We require the strain along [100] under uniaxial stress that brings the density of WMoO6 (P4/n) to 5.589 g/cm³ (tolerance 0.005 g/cm³). Runs were made with UPET at the PET-OMat-S level. The settings that can be calculated are -2.25, -1.5, -0.75 and 0 %. Values in between cannot be run.

A first calculation at 0 % yields 5.527 g/cm³. With the current result too low, the search moves to −0.75 %, because stretching a crystal usually lowers its density. The new value is 5.559 g/cm³. A straight line through the last two runs suggests −1.45 %. The nearest setting that can be used is −1.5 %, giving 5.590 g/cm³. This meets the target of 5.589 g/cm³ within tolerance. The search is complete after three runs.

The table below lists each run in turn, from first to last.

| strain (%) | density (g/cm³) |
|---|---|
| 0 | 5.527 |
| −0.75 | 5.559 |
| −1.5 | 5.590 |